# Exercise: choosing from crystals that contain aluminium by Young's modulus

Using MACE-MPA-0 in MACE 0.3.16, we calculated the Young's modulus of one candidate at a time, looking among 12 crystals that contain aluminium for a value of 289.4 GPa within 9.0 GPa. Earlier calculations had given the formation energy for every candidate. These values are collected in the following table.

```
candidate           formation energy (eV/atom)
Al2TeC (I-42d)                         -0.1609
Hf2Ti2AlN5 (Imm2)                      -1.5969
AlInCdO4 (Imma)                        -2.0600
Al2Ga3InSb6 (P31m)                     -0.1607
AlGa5As2P4 (Cm)                        -0.4344
AlN (zinc blende)                      -1.4524
ScNb2AlO8 (Cm)                         -3.0492
NaAlH4 (I-4m2)                         -0.1403
AlGaO3 (R3c)                           -2.5764
TiAlNiCu (F-43m)                       -0.4707
Al3CoNiPt (C2/m)                       -0.7152
Al4Ni3 (Cm)                            -0.4477
```

Earlier data on crystals that contain aluminium showed a higher formation energy mostly paired with a lower Young's modulus. The next candidate was chosen with this in mind.

1. Starting with TiAlNiCu, we found a Young's modulus of 157.7 GPa.
2. The last value fell short of the target, so Hf2Ti2AlN5, with its lower formation energy of -1.5969 eV/atom, was calculated next, giving 351.9 GPa.
3. The linear estimate from the last two runs was a formation energy of about -1.2345 eV/atom. Among the crystals left, AlN, at -1.4524 eV/atom, was nearest, and its calculation gave 293.1 GPa.

The result was within the tolerance of the target, which identified this crystal as the one sought.